Finding the biaxial strain in the (010) plane that gives TiAlCoMo (Pmmm) a chosen volume per atom

The target is a volume per atom of 14.070 Å³ for TiAlCoMo (Pmmm), within 0.040 Å³, and the variable to adjust is the biaxial strain in the (010) plane. Each run was a calculation with PBE in VASP. The calculations were limited to the settings -3, -1.5, 0, +1.5 and +3 %. Any answer therefore refers to one of these values rather than to a point in between.

At +3 %, the first calculation gives 14.501 Å³. It is known that stretching a crystal usually gives it more volume. As the result up to this point was too high, this pointed towards 0 %, which gave 14.049 Å³. This is within the tolerance, so the search ended here.